The question addressed here is at which biaxial strain in the (10-10) plane the volume per atom of TaCu3Te3Se (R3m) reaches 24.0 Å³, within 0.1 Å³. It is answered by PBEsol calculations in Quantum ESPRESSO 7.5. The set of settings at which runs are possible is limited to -2.4, -1.2, 0, +1.2 and +2.4 %.

The search begins at +2.4 %, where the value is 25.2 Å³. The current value is too high. It is known that stretching a crystal usually gives it more volume. The search therefore moves to +1.2 %, which yields 24.8 Å³.

A linear estimate from the last two runs gives about -1.2 %. Since -1.2 % is the nearest available setting, it is used next, yielding 24.0 Å³. The target, 24.0 Å³, is thus reached within the tolerance after three runs.